# Finding the biaxial strain in the (110) plane that gives MgZnO2 (P4/mmm) its target minimum direct gap

We want the biaxial strain in the (110) plane at which the minimum direct gap of MgZnO2 (P4/mmm) comes to 2.849 eV, give or take 0.010 eV. Calculations with PBEsol in GPAW should tell us. The settings available for runs are 0, +0.8, +1.6 and +2.4 %, and only those.

First up is +1.6 %, giving 2.665 eV.

Too low so far. One run is not enough to know which way to go, so a second one at +0.8 % follows, giving 2.759 eV.

A straight line through the last two runs reaches the target at about +0.03 %. The nearest available setting is 0 %, which gives 2.856 eV.

Good enough: it is inside the tolerance band around 2.849 eV, so no further runs are needed.